ZrMoCN (R3m): finding the right pressure for a target density

What pressure puts the density of ZrMoCN (R3m) at 7.94 g/cm³? Within 0.02 g/cm³ is good enough. We try settings one by one with r2SCAN in VASP. We can't pick any setting we like. We can run at 0, 3, 6 and 12 GPa, and only there.

Start with 0 GPa. It comes out at 7.81 g/cm³. Our value is too low. Because pressure raises the density, the next step is 3 GPa. It gives 7.89 g/cm³. Put a straight line through those two points. The target sits at roughly 4.9 GPa. We run 6 GPa, the nearest setting, and get 7.97 g/cm³. We cannot meet the target of 7.94 g/cm³ with any setting. The two neighbours 3 GPa and 6 GPa bracket it. Each one misses. The closer one is 6 GPa, at 7.97 g/cm³. Straight-line interpolation gives about 4.9 GPa.